## Setting the volume per atom of AlIn4N5 (C2/m) by variation of biaxial strain in the (001) plane

The question is at which biaxial strain in the (001) plane the volume per atom of AlIn4N5 (C2/m) reaches 11.72 Å³, within 0.03 Å³. Calculations with MACE-MPA-0+D3(BJ) in MACE are used to answer it. It should be recorded that runs were possible at -2, -1, 0, +1 and +2 % and at no other settings.

Starting at +2 %, the calculation yielded 12.11 Å³.
It is known that stretching a crystal usually gives it more volume. As the present value is too high, the search moved to 0 %, which gave 11.81 Å³.
A linear estimate from the last two results places the target near -0.6 %. The run at -1 %, the closest setting available, gave 11.67 Å³.
No available setting gives a result within the tolerance. The two settings on either side of the target of 11.72 Å³ are -1 % and 0 %, and the closer of them is -1 %, which gave 11.67 Å³. Linear interpolation between their results indicates a setting of about -0.6 %.